We used SevenNet with SevenNet-0 to work out which biaxial strain in the (0001) plane gave Si3Ge3N8 (R-3m) a volume per atom of 9.444 Å³, allowing 0.010 Å³ either way. Only the settings 0, +0.5, +1 and +1.5 % are admissible for the calculations.

To begin with we ran at +1 %, and the result was 9.521 Å³. At this point the value was too high. We knew that stretching a crystal usually gives it more volume, so we moved to +0.5 %, which gave 9.444 Å³. That was within the tolerance, so we stopped there.